At what biaxial strain in the (001) plane does the maximum zone-centre phonon frequency without LO shift of Cd2TeSe (P-4m2) equal 158.2 cm⁻¹ to within 0.4 cm⁻¹? This is determined by PBE calculations in GPAW 26.7.0. Only the settings -4.5, -3, -1.5 and 0 % can be computed.

The search begins at -3 %, where the value obtained is 159.0 cm⁻¹.

This is too high. A single run does not show the direction of change, so a second run is made at 0 %, giving 154.9 cm⁻¹.

Since the target is bracketed by the runs at -3 % and 0 %, an intermediate setting, -1.5 %, is tried next. It gives 156.9 cm⁻¹.

No available setting meets the tolerance. The target 158.2 cm⁻¹ lies between the results for -3 % and -1.5 %, which are neighbouring settings, but neither result is close enough. The closer of the two is -3 %, with 159.0 cm⁻¹. Linear interpolation between the two results reaches the target at about -2.4 %.